The search described below seeks the strain along [100] under uniaxial stress at which TiSn3O8 (Immm) has a density of 6.40 g/cm³, within 0.01 g/cm³, with every run done with rigid-ion Morse in LAMMPS. Runs are available at -4.5, -3, -1.5 and 0 % and at no other settings, which means the setting in question can only be one of these.

At 0 %, the first value obtained is 6.35 g/cm³. It is known that stretching a crystal usually lowers its density. With the current value too low, this pointed the search toward −3 %, and the run there gave 6.44 g/cm³. A straight line through the last two runs reaches the target at about −1.7 %, so the nearest available setting, −1.5 %, is taken next and gives 6.40 g/cm³. This lies within the tolerance, so the search ends here after three runs.